# Finding one of the crystals of three elements with the wanted minimum direct gap

Which of 12 crystals of three elements has a minimum direct gap of 0.781 eV, within 0.050 eV? To answer this, we calculated the minimum direct gap of the candidates one at a time, with optB88-vdW in CP2K 2026.2. The formation energy of each candidate is known from earlier calculations and is listed in the table below.

```
candidate,structure,formation energy (eV/atom)
SnSeS,P2/m,-0.3640
Ba3GeS4,Pm-3m,-1.7901
Sr4Te3S,Pm-3m,-1.9490
SrGeCl4,P4/nmm,-1.8491
WMoS4,Cm,-1.1012
Sc5In2N7,C2/m,-1.4975
Mo2TeSe3,P3m1,-0.5085
ZnPbTe2,P3m1,-0.3889
Bi2Te2Se,R-3m,-0.3383
SnSeS,P2_1/m,-0.3839
SrCa2As2,P-3m1,-1.2619
RbAuCl4,P2_1/c,-1.1697
```

Since earlier work on crystals of three elements found that a higher formation energy usually accompanies a smaller minimum direct gap, the candidates were chosen with this in mind. Our starting point was Mo2TeSe3, for which the calculation gave 0.888 eV. The result was too high. We therefore chose a candidate with a higher formation energy, ZnPbTe2 with -0.3889 eV/atom, and obtained 1.437 eV. The value for ZnPbTe2 went the wrong way, contrary to the rule we had assumed, so other influences besides the formation energy must play a part. We kept searching. Since the value lay above the target, the next candidate was Bi2Te2Se, which has a higher formation energy of -0.3383 eV/atom, and its calculation returned 0.198 eV. The result was too low. We therefore chose a candidate with a lower formation energy, SnSeS (P2_1/m) with -0.3839 eV/atom, and obtained 0.810 eV. The search therefore stopped with this crystal as the one being looked for.